For LiIO4 (I4_1/a), the number of layers is sought at which the electron affinity equals 6.8 eV within a tolerance of 0.1 eV. The electron affinity is calculated with PBE+D3(BJ) using Quantum ESPRESSO. Calculations are available only at 1, 2, 3 and 5 layers.

Initially, a run is made at 3 layers. It returns 6.6 eV.

Since the result falls short of the target and the direction of the dependence is not yet known, a further run follows at 5 layers. The result there is 6.8 eV. This satisfies the tolerance. The search therefore ends, having required two runs in total.